Question: which of these 8 crystals that contain aluminium reaches a band gap of 0.997 eV, within 0.200 eV? I answer it by calculating candidates one by one with mBJ in VASP. I did not relax the structures again, as this had been done beforehand with r2SCAN. Known in advance is the mean atomic mass of each candidate, as follows.

```
candidate           mean atomic mass (u)
Al3InN4 (Cm)                        31.5
Al2BN3 (P3m1)                       17.8
LuYScAlO6 (R3)                      43.2
AlIn3Sb2As2 (C2)                    95.6
AlAs (zinc blende)                  51.0
LaAlO3 (P3m1)                       42.8
CaAlPO (P6_3mc)                     28.5
Al2InBN4 (P3m1)                     29.5
```

I choose using a trend from earlier results for crystals that contain aluminium: where the mean atomic mass is higher, the band gap is mostly smaller. I begin with CaAlPO and get a band gap of 3.319 eV. To bring the value down I need a higher mean atomic mass, so I calculate AlAs (zinc blende) (51.0 u) and find 2.177 eV. Too high. I move to a higher mean atomic mass and choose AlIn3Sb2As2 (95.6 u), which gives 0.784 eV. I made three runs in total. Taken together with the guiding rule, they narrow the mean atomic mass of the wanted crystal to the range between 51.0 u and 95.6 u. Among the candidates still untried, none has a mean atomic mass there, so I end the search without a result. The closest value was 0.784 eV, for AlIn3Sb2As2.